# Finding the share of Na replaced by Li at which NaRhO2 (R-3m) reaches a target Debye temperature

Calculations with PBEsol in VASP are used to determine the share of Na replaced by Li at which the Debye temperature of NaRhO2 (R-3m) equals 495.03 K, within a tolerance of 3.00 K. Each run must use one of the following settings: 0, 33.3, 66.7 and 100 %.

Starting at 0 %, the value comes out as 509.12 K.

An initial value above the target, obtained at the limit of the range, left settings on only one side to try. Next was 66.7 %: 479.99 K.

From the last two runs, a linear estimate gives about 32 %. The next run is made at 33.3 %, the setting closest to it, with the result 496.69 K.

This agrees with the target of 495.03 K within the tolerance, which concludes the search after three runs.